# Finding a crystal with a target Debye temperature among crystals that contain tin

Here we search among 12 crystals that contain tin for a crystal with a Debye temperature of 216 K, give or take 10 K. Each candidate is calculated separately with SevenNet-0 in SevenNet.

Before calculating anything, we collect the known mean atomic mass of every candidate in a table.

\begin{tabular}{lr}
\hline
candidate & mean atomic mass (u) \\
\hline
GaAgSn2O6 (R3) & 51.1 \\
Sn6Te5Se (C2/m) & 119.1 \\
BaHf2SnO6 (P4/mmm) & 70.9 \\
TiSnPb2O6 (Amm2) & 67.7 \\
Si3Sn3N8 (C2) & 39.5 \\
HfNiSn (half-Heusler) & 118.6 \\
Si10GeSn (Cm) & 39.3 \\
In6IrSn2O8 (Fm-3m) & 73.3 \\
NiAg4PdSn2 (Pm) & 104.3 \\
CuAuSn2 (P-3m1) & 124.5 \\
CoCuAuSn (Pmmm) & 109.5 \\
Si3Sn6Pb (Cm) & 100.4 \\
\hline
\end{tabular}

We can let earlier results guide the search. Among crystals that contain tin, those with a higher mean atomic mass have mostly shown a lower Debye temperature.

A first calculation for GaAgSn2O6 gives 377 K.

To bring the value down toward the target, we pick a crystal with a higher mean atomic mass, namely NiAg4PdSn2 with 104.3 u. It yields 141 K.

To bring the value up toward the target, we pick a crystal with a lower mean atomic mass, namely Si3Sn6Pb with 100.4 u. It yields 168 K.

Since the result is too low, the next candidate should have a lower mean atomic mass. In6IrSn2O8, at 73.3 u, gives 219 K.

With this result we have found the crystal we were after, and no further calculations are needed. In total, the search for 216 K took four runs.